### Tuning the strain normal to the plane of EuAg5 (P6/mmm) by biaxial strain in the (0001) plane

At which biaxial strain in the (0001) plane does the strain normal to the plane of EuAg5 (P6/mmm) come to 0.8 %, to within 0.1 %? Calculations with PET-OMat-S in UPET 0.3.1 are used to find out. Settings other than -1, -0.5, +0.5 and +1 % cannot be run.

A first calculation at +0.5 % yields −0.4 %. Given that the present value is too low and that a crystal that is stretched in a plane usually gets thinner across it, the appropriate next setting is −0.5 %. It gives 0.4 %. The linear estimate is −1.00 %. The next run is therefore at −1 %, and it gives 0.8 %. The result is within the tolerance, so no further runs are needed. Total: three runs.